**Pressure and the volume per atom of ZrSi2O6 (C222)**

This section records a search for the pressure at which the volume per atom of ZrSi2O6 (C222) equals 16.8 Å³ to within 0.1 Å³. All runs used PET-OMat-S in UPET 0.3.1. I can only run the calculation at the following settings: 0, 2, 4 and 8 GPa.

A first calculation at 8 GPa gives 16.0 Å³. The current value is too low. From physics, pressure lowers the volume per atom. The next setting is therefore 2 GPa, and there the value is 17.1 Å³.

Taking the last two runs and joining them by a straight line gives about 3.6 GPa for the target. Running 4 GPa, the closest available, gives 16.8 Å³. This meets the target: at 4 GPa the result is 16.8 Å³, after three runs in all.